We ask at which biaxial strain in the (110) plane the minimum direct gap of ZnSnP2 (I-42d) reaches 0.507 eV, within 0.020 eV, and answer this with calculations using LDA in GPAW. We take the geometries from an earlier relaxation with HSE06. We restrict the runs to 0, +1, +2 and +3 %, and no intermediate settings are computed.

The search starts at 0 %, where the result is 0.657 eV. With the first run at the edge of the range and its value too high, every remaining candidate lies on one side. The search turns to +2 % and obtains 0.371 eV. A linear estimate places the target at about +1.0 %. Taking the nearest available setting, +1 %, we obtain 0.519 eV. This value, 0.519 eV at +1 %, meets the target, and the search stops.